The question now is at which thickness of a film with (110) faces the ionisation energy of GaP (zinc blende) reaches 5.324 eV, to within 0.002 eV. I answer it with PBE calculations in VASP 6.6.1. Keep in mind that the only settings I am able to compute are 5.8, 7.8, 9.7 and 11.7 Å.

I begin at 11.7 Å, which gives 5.321 eV.

My first run used a setting at one end of the range, and the value came out too low. That leaves settings on one side only, so I try 7.8 Å next, which gives 5.373 eV.

Since the results at 7.8 Å and 11.7 Å bracket the target, the next run is at 9.7 Å, between them. This gives 5.325 eV.

That is within the tolerance, so I stop here.